### Finding a target maximum zone-centre phonon frequency without LO shift among crystals of space group R3m

We search 13 crystals of space group R3m for a maximum zone-centre phonon frequency without LO shift of 294 cm⁻¹, within 20 cm⁻¹, running SevenNet-l3i5 in SevenNet 0.13.0 on a single candidate at each step. The table below lists the known mean atomic mass for every candidate.

| candidate | mean atomic mass (u) |
|---|---|
| Cd5Te2Se2S | 100.73 |
| Li2Sn2C3 | 41.05 |
| SnPbTeS | 121.39 |
| GaBSbAs | 69.30 |
| Mn2ZnCdTe4 | 99.76 |
| AlNiRhIr | 95.20 |
| Ti4V2MoN7 | 34.81 |
| TiMoC | 51.94 |
| Si3Ge | 39.22 |
| BaSrIN | 91.46 |
| BaCeO2F2 | 57.91 |
| Cu3Ag3Sn2 | 93.96 |
| HfTi3VN5 | 44.31 |

Earlier results for crystals of space group R3m show that those with a higher mean atomic mass mostly have a lower maximum zone-centre phonon frequency without LO shift. This guides the choice of the next candidate.

The first candidate is Li2Sn2C3, with a maximum zone-centre phonon frequency without LO shift of 619 cm⁻¹.

Too high, so we turn to BaSrIN, whose mean atomic mass of 91.46 u is higher. It gives 307 cm⁻¹.

This crystal matches the target of 294 cm⁻¹, so no further candidate is needed.